Using EAM in LAMMPS, I searched for the pressure at which Cu3Au (Cu3Au type) has a lattice parameter a of 3.713 Å, with a tolerance of 0.003 Å. The calculations were limited to the settings 0, 4, 8 and 12 GPa. Any answer therefore refers to one of these values rather than to a point in between.

I started at 8 GPa, which gives 3.694 Å.

It is known that pressure usually shortens the lattice parameters. As the result up to this point was too low, this pointed towards 0 GPa, which gave 3.735 Å.

A linear estimate from the last two runs puts the target at roughly 4.3 GPa, so the next run was at 4 GPa, the closest setting available. It gives 3.713 Å.

The result is within the tolerance of the target, so the search finished after three runs.